## Searching films with (010) faces for a target minimum direct gap

Which of 11 films with (010) faces has a minimum direct gap of 2.7 eV, within 0.1 eV? The minimum direct gap is calculated with PBEsol in the unnamed plane-wave code, one candidate at a time. Table: mean nearest-neighbour distance for each candidate, taken from earlier calculations.

| candidate | crystal structure | film | mean nearest-neighbour distance (Å) |
|---|---|---|---|
| ScAlN2(010) | Pna2_1 | 10.3 Å | 1.90 |
| RuAs2(010) | Pnnm | 15.4 Å | 2.41 |
| In5Sb2AsP2(010) | Cm | 8.7 Å | 2.60 |
| HfTiSe4(010) | Pc | 12.9 Å | 2.56 |
| TaAlO4(010) | Pbcn | 11.3 Å | 1.84 |
| Ba2ZnAsN(010) | P2_1/m | 6.2 Å | 2.23 |
| Mg4ZnO5(010) | Immm | 4.2 Å | 2.10 |
| Mg2Zn2CdTe5(010) | Imm2 | 6.7 Å | 2.68 |
| PdSeS(010) | Pca2_1 | 5.7 Å | 2.27 |
| Zn5TeSe2S2(010) | Imm2 | 4.0 Å | 2.32 |
| InAgS2(010) | Pna2_1 | 4.1 Å | 2.40 |

Earlier results for films with (010) faces show that those with a larger mean nearest-neighbour distance mostly have a smaller minimum direct gap. This guides the choice of the next candidate.

We start with Zn5TeSe2S2(010) and obtain 1.9 eV. This is too low, so the next candidate has a smaller mean nearest-neighbour distance: Mg4ZnO5(010), at 2.10 Å. It gives 2.7 eV. Its value matches the target of 2.7 eV within the tolerance, so this is the crystal we were looking for.